**Finding the pressure that gives Cs2CaSnBr6 (P4/mmm) the right minimum direct gap**

At what pressure does Cs2CaSnBr6 (P4/mmm) arrive at a minimum direct gap of 1.4 eV, give or take 0.1 eV? The search below answers this with HSE06@PBE calculations in GPAW. The crystal structures used here had previously been brought to equilibrium with PBE. Because runs can only be performed at 0, 0.5, 1 and 2 GPa, the question comes down to choosing among these settings.

At 0.5 GPa, the opening run comes out at 1.7 eV. The result lies above the target. To find out which way to go, a second run is made at 2 GPa, and it gives 1.4 eV. This is within the tolerance of the target value, so no further runs are needed.